Which shear strain between [0001] and [1-100] brings the minimum direct gap of LiNbO3 (R3c) to 5.795 eV, within 0.006 eV? Calculations with HISS, done in the unnamed plane-wave code, settle this. The structures used here come from a relaxation with r2SCAN. That step came first. Calculations can be done at 0, +1.2, +2.4 and +3.6 % and at no other setting.

Run 1 is at 0 %. It gives 5.885 eV. The value from the first run is too high. That run used an extreme setting, so only one direction is left. We take +1.2 % next. The result is 5.833 eV.

A linear estimate from the last two runs gives about +2.1 %. The run is made at +2.4 %, the nearest setting. Result: 5.793 eV. The target 5.795 eV is met within the tolerance. The search ends here.